Search among 12 sheets that contain chlorine for an ionisation energy of 7.809 eV (tolerance 0.100 eV). Each candidate run separately, HSE06@PBE in GPAW 26.7.0. Input structures: relaxed with PBE+D3(BJ). From earlier calculations, band gap is already available for each candidate:

| candidate | form | band gap (eV) |
|---|---|---|
| CaMgCl4 | 2 layers | 6.85 |
| Cd3HgBr3Cl5 | single layer | 3.88 |
| NbS2Cl2 | single layer | 2.52 |
| AlClO | 3 layers | 7.30 |
| MgCl2 | 3 layers | 7.18 |
| ZrCl2 | 2 layers | 1.44 |
| CdBiClO2 | single layer | 4.26 |
| NaNbCl6 | single layer | 3.93 |
| BeCl2 | 2 layers | 7.25 |
| LuYCl6 | 4 layers | 6.32 |
| MgZnCl4 | single layer | 6.06 |
| MgCdCl4 | single layer | 5.58 |

For sheets that contain chlorine, earlier results give a trend: where the band gap is larger, the ionisation energy is mostly higher. The choice of candidates follows this.

Began with ZrCl2, which gives 4.093 eV. Below target, so larger band gap next: LuYCl6, band gap 6.32 eV, gives 9.151 eV. From the last two results, linearly, target at band gap ≈ 5.03 eV. MgCdCl4 comes closest with 5.58 eV and gives 8.862 eV. Linear estimate puts the band gap at about 2.88 eV, so NbS2Cl2 (2.52 eV) is next. It gives 5.969 eV. Estimate by straight line: band gap ≈ 4.47 eV. Next CdBiClO2 (4.26 eV): 7.790 eV. Accepted as the crystal looked for. Total: five runs.